We look for the biaxial strain in the (001) plane that gives TbCuAs2 (P4/nmm) a density of 8.207 g/cm³, within 0.008 g/cm³, using SevenNet-l3i5 calculations in SevenNet. The available runs cover -0.75, 0, +0.75 and +1.5 % and nothing in between.

Starting from +1.5 %, the calculation gives 8.047 g/cm³.

It is known that stretching a crystal usually lowers its density. With the current value too low, the search moves to 0 % and obtains 8.151 g/cm³.

The last two results, joined by a straight line, suggest about −0.81 %. At −0.75 %, the nearest setting on offer, the value is 8.205 g/cm³.

With the target reached within the tolerance, no further runs are needed. In total the search took three runs.